The band gap of Se (P3_121) should come to 0.452 eV, give or take 0.020 eV. We vary the biaxial strain in the (0001) plane and compute the band gap with PBE+D3(BJ) in VASP. Calculations exist for -2, -1, 0, +1 and +2 % and for no other settings.

The first run, at +1 %, gives 0.523 eV. The result is above the target. A single run cannot tell the direction, so the next one is at +2 %. It gives 0.608 eV.

A straight line through the last two runs reaches the target near +0.2 %. The closest available setting is 0 %, which gives 0.447 eV. This is within the tolerance, so the search ends.

The following table gives every run in sequence.

| strain (%) | band gap (eV) |
|---|---|
| 1 | 0.523 |
| 2 | 0.608 |
| 0 | 0.447 |